At which strain along [11-20] under uniaxial stress does the volume per atom of ScGa3O6 (R3) come to 10.16 Å³, within 0.01 Å³? The question is addressed by calculations with GFN1-xTB, carried out in tblite 0.8.0. Because the runs were restricted to 0, +0.75, +1.5 and +2.25 %, intermediate settings are not considered here.

A first calculation is made at +1.5 % and gives 10.13 Å³.
It is known that stretching a crystal usually gives it more volume. With the current value too low, the search therefore continues at +2.25 %, where the result is 10.16 Å³.
The result is close enough to the target value of 10.16 Å³, so the search ends after two runs.